Setting the volume per atom of Mg2Si (Fm-3m) by varying the pressure

Which pressure gives Mg2Si (Fm-3m) a volume per atom of 18.73 Å³, within 0.20 Å³? We address this with r2SCAN calculations in the unnamed code. Calculations are available only at -2, -1, 0, 2.1, 3, 7, 9, 15, 30, 50, 75 and 100 GPa.

Our first run uses 0 GPa and returns 21.22 Å³. The current result is too high. It is known that pressure lowers the volume per atom. This points to 30 GPa, which yields 15.84 Å³. Fitting a straight line to the last two points gives roughly 13.88 GPa. The nearest setting we can use is 15 GPa. It returns 17.71 Å³. The last two runs define a straight line. This line meets the target at about 6.82 GPa. We use 7 GPa, the nearest available setting, and obtain 19.22 Å³. A straight line through the last two runs reaches the target near 9.60 GPa. The nearest available setting is 9 GPa. It gives 18.78 Å³. With this result inside the tolerance, the search stops.